For Ga2HgSe4 (I-4), the biaxial strain in the (001) plane was sought at which the minimum direct gap equals 1.402 eV to within 0.004 eV, using VASP with r2SCAN. Only the settings -2, -1, 0, +1 and +2 % can be used for the runs.

The search was started at 0 %, where a value of 1.381 eV was obtained. The value falls short of the target, and with a single point the direction of change is unknown. A second calculation at -1 % gave 1.399 eV. With this result inside the tolerance, the search was concluded after two runs.